### Mean nearest-neighbour distance of ZrHf2TiN4 (C2/m) as a function of strain along [100] under uniaxial stress

At which strain along [100] under uniaxial stress does the mean nearest-neighbour distance of ZrHf2TiN4 (C2/m) come to 2.2215 Å, within 0.0004 Å? Calculations with MACE-MPA-0 in MACE give the answer. Calculations are available only at the following settings: -2, -1, 0, +1 and +2 %.

The first run, at −2 %, gives 2.2136 Å. Given that the value is too low and that stretching a crystal usually moves its atoms apart, the appropriate next setting is −1 %. It yields 2.2160 Å. The last two runs, joined by a straight line, point to about +1.3 %. The nearest available setting is +1 %. It gives 2.2198 Å. Drawing a straight line through the last two results, we expect the target at about +1.9 %. The run at +2 %, the nearest setting we can use, gives 2.2218 Å. That is close enough to the target of 2.2215 Å, and the search ends after four runs.